For Ni4Hg3Sn3 (P2/m), we search for the biaxial strain in the (001) plane that gives a mean nearest-neighbour distance of 2.6701 Å within 0.0030 Å. The calculations use PBE in VASP. Only the settings -1.5, -0.75, 0, +0.75 and +1.5 % are open to calculation.

Our first run uses -1.5 % and returns 2.6309 Å.

So far the result is too low, and stretching a crystal usually moves its atoms apart. The search therefore continues with 0 % and obtains 2.6589 Å.

Drawing a straight line through the last two results, we expect the target at about +0.60 %. The nearest setting, +0.75 %, yields 2.6721 Å.

The value falls within the tolerance, and the search concludes here.